## Search among crystals that contain aluminium for a crystal with a given effective hole mass

Using SIESTA with vdW-DF-C09, I determine which of 9 crystals that contain aluminium has an effective hole mass of 0.315 mₑ, to within 0.030 mₑ, by calculating one candidate after another. The table below lists the band gap of each candidate, taken from earlier calculations.

| candidate | structure | band gap (eV) |
|---|---|---|
| Al6AsP5 | P3m1 | 1.62 |
| LaYScAlO6 | R3 | 4.53 |
| AlGaSe5 | I-4 | 1.55 |
| Al4Te2SeS | P3m1 | 0.86 |
| Al2TeSe | P6_3mc | 0.86 |
| Al2MoO6 | P-31m | 1.56 |
| Y2ScAlO6 | R-3 | 4.38 |
| La2ScAlO6 | R-3 | 4.30 |
| Al4SbAs3 | Amm2 | 0.83 |

Guide for the search: among crystals that contain aluminium, earlier results show that a larger band gap mostly comes with a larger effective hole mass.

Run 1: Y2ScAlO6, with an effective hole mass of 0.940 mₑ. The last value is too high. I continue with Al4Te2SeS, whose band gap of 0.86 eV is smaller, and get 0.319 mₑ. This is the crystal sought. The search is complete.